### Finding among crystals that contain manganese a crystal with a given net spin moment per atom

To find which of 14 crystals that contain manganese reaches a net spin moment per atom of 1.06 μB within 0.07 μB, the candidates are calculated in turn with PBEsol in SIESTA. Before these calculations, the structures had been relaxed with a different method, PBE.

Previous calculations have determined the density of states near the Fermi level of each candidate. These values are collected in the table below.

\begin{tabular}{lrr}
\hline
candidate & structure & DOS within 0.2 eV of the Fermi level (states/eV per atom) \\
\hline
Cs2MnAuCl6 & P-3m1 & 0.605 \\
Mn4AlGaB4 & C2/m & 0.580 \\
LaMnPb2 & I4/mmm & 0.749 \\
MnMoB2 & I4\_1md & 0.479 \\
Sr2VMnO6 & P4/mmm & 0.198 \\
Mn3CoB2 & Fmm2 & 1.123 \\
MnNi2Pt & Pmm2 & 0.961 \\
MnFe3Co2 & P4/mmm & 0.831 \\
Cs2MnCoI6 & P-3m1 & 0.695 \\
MnInNi2 & Heusler & 0.695 \\
Mn5Co3Pt2 & P4/mmm & 0.845 \\
Mn2P & P-62m & 0.901 \\
MnCoCu3Pd3 & Pmm2 & 1.117 \\
MnFe2Co2 & Fmmm & 1.377 \\
\hline
\end{tabular}

In earlier results for crystals that contain manganese, the net spin moment per atom mostly rises with the density of states near the Fermi level, so that a higher density of states near the Fermi level goes with a larger net spin moment per atom. The candidates are chosen accordingly.

1. The first calculation is for MnNi2Pt. Its net spin moment per atom comes out as 1.20 μB.
2. The last result exceeds the target, so Mn2P is calculated next, with a lower density of states near the Fermi level of 0.901 states/eV per atom. It gives 1.18 μB.
3. Because the value is too high, the search turns to MnFe3Co2, which has a lower density of states near the Fermi level (0.831 states/eV per atom). The calculation gives 2.05 μB.
4. Contrary to the rule of thumb, MnFe3Co2 lies further from the target than the previous candidate. This shows that the density of states near the Fermi level is not the only factor, and the search goes on. To bring the value down, the next candidate should have a lower density of states near the Fermi level. The choice is Sr2VMnO6, at 0.198 states/eV per atom, which gives 0.30 μB.
5. By a straight line through the two latest results, the target lies near a density of states near the Fermi level of 0.473 states/eV per atom. So next is MnMoB2, at 0.479 states/eV per atom: 0.46 μB.
6. The last result falls short of the target, so LaMnPb2 is calculated next, with a higher density of states near the Fermi level of 0.749 states/eV per atom. It gives 1.00 μB.

This crystal is the one that was looked for, so the search ends here.